We seek, among 8 crystals of four elements, a crystal whose band gap equals 0.922 eV to within 0.100 eV, calculating the band gap of each candidate in turn with GPAW using LDA. Structural relaxation preceded the calculations and was performed with r2SCAN. Listed below is the known mean atomic mass of each candidate crystal.

| candidate | structure | mean atomic mass (u) |
|---|---|---|
| MgNiPI | Pmm2 | 60 |
| ZrHfRu2N4 | P2/m | 66 |
| Li2SnTeO6 | R3 | 36 |
| Mg2ZnHgTe4 | I-42m | 103 |
| Cu2AuPdSn2 | P4/nmm | 111 |
| LuYSi2O7 | C2/m | 39 |
| MgZnSiO4 | Cm | 26 |
| HfTiAl4O10 | Amm2 | 31 |

For crystals of four elements, earlier results show that the mean atomic mass and the band gap mostly move in opposite directions, with a higher mean atomic mass usually coinciding with a smaller band gap, and the search made use of this.

Calculated first, Cu2AuPdSn2 has a band gap of 0.000 eV.

Because the last value is too low, Mg2ZnHgTe4 is chosen next for its lower mean atomic mass of 103 u, yielding 0.854 eV.

As this result meets the target within the tolerance, this crystal is the one being looked for, and the search was complete after two runs.